Here is how I searched 10 crystals of space group P-6m2 that contain arsenic for a density of 11.1 g/cm³, within 0.3 g/cm³. The runs used PBEsol in the unnamed code, one candidate at a time.

Each candidate's mean atomic mass was already available:

```
candidate   mean atomic mass (u)
Mo2AsP                        74
SrLa3As3S                     95
Mo2AsN                        70
Li2AsCl                       31
BaLa3As3S                    101
Gd2GaAu2As                   142
CaLa3As3S                     89
Hf4BiAsP2                    132
Ni2SbAs                       79
K2ZnCdAs2                     68
```

I chose by mean atomic mass. In earlier results for crystals of space group P-6m2 that contain arsenic, crystals with a higher mean atomic mass mostly have a higher density. First up was Mo2AsN. The result was 9.2 g/cm³. The value was too low, so the next candidate needed a higher mean atomic mass. CaLa3As3S has 89 u. Its result was 4.6 g/cm³. CaLa3As3S went the wrong way, despite the rule of thumb. Mean atomic mass clearly isn't the whole story. The search continued. Since the value is too low, I chose Gd2GaAu2As, with a mean atomic mass of 142 u, which is higher. The result is 11.2 g/cm³. That matches 11.1 g/cm³ within the tolerance. This is the one. It took three runs.